### Finding the strain along [010] under uniaxial stress that gives Sc2GeTe3Se (Imm2) the wanted volume per atom

Let's find which strain along [010] under uniaxial stress brings the volume per atom of Sc2GeTe3Se (Imm2) to 25.989 Å³, within 0.060 Å³. The calculations use LDA in GPAW. We can only run the calculation at a fixed set of settings, namely -3, -1.5, 0, +1.5 and +3 %.

The first run, at 0 %, gives 25.687 Å³. The current value is too low. It is known that stretching a crystal usually gives it more volume. Following that, the next setting is +3 %, with a result of 26.302 Å³. Using a straight line through the two latest runs, we'd expect the target at about +1.5 %. We run the nearest setting, +1.5 %, and get 25.991 Å³. That is within the tolerance, so the search ends here, after three runs.

Putting it all together, this table shows each run in the sequence we did them.

```
strain (%)	volume per atom (Å³)
0	25.687
3	26.302
1.5	25.991
```